**TaNbO5 (Pmn2_1): in-plane stress as controlled by biaxial strain in the (001) plane**

The aim is to find the biaxial strain in the (001) plane at which TaNbO5 (Pmn2_1) has an in-plane stress of -8.3 GPa (tolerance 0.7 GPa). Calculations were run with PET-OMat-S in UPET. The available settings are limited to -3, -1.5, +1.5 and +3 %.

A first calculation at +3 % returns 5.8 GPa.

The value so far is too high. Since more stretching needs more tensile stress, the next run used +1.5 %, which gave 3.2 GPa.

Still short of the target, though heading the right way. Continuing to -1.5 % gives -3.9 GPa.

The last two runs, joined by a straight line, point to about -3.4 %. Taking the nearest available setting, -3 %, gives -8.8 GPa.

This meets the target within the tolerance, and the search finished after four runs.